## Ti (hcp): setting maximum zone-centre phonon frequency without LO shift by biaxial strain in the (0001) plane

Ti (hcp): the biaxial strain in the (0001) plane that gives a maximum zone-centre phonon frequency without LO shift of 203.5 cm⁻¹ within 1.0 cm⁻¹ is sought. Each run uses PBEsol in GPAW 26.7.0. Runs are possible only at 0, +0.8, +1.6 and +2.4 %.

The starting run, at 0 %, yields 195.7 cm⁻¹. Too low on the first run, which already used an extreme setting. The search can only continue on the opposite side. +0.8 % gives 202.9 cm⁻¹. This is within tolerance of the target, so the search ends.